For In4SbAs3 (P3m1), I searched for the thickness of a film with (11-20) faces that gives an ionisation energy of 4.958 eV within 0.020 eV, using PBE+D3(BJ) in SIESTA. Geometries come from an earlier relaxation with PBE. There are no runs outside 4.4, 6.7, 8.9 and 11.1 Å, so intermediate settings cannot be checked.

At 11.1 Å the result is 4.712 eV. Result of the first run is too low, and it was taken at the outermost setting. The search therefore continues on the only side left, with 6.7 Å, giving 4.948 eV. That is close enough to 4.958 eV to be within the tolerance, so no further runs are needed.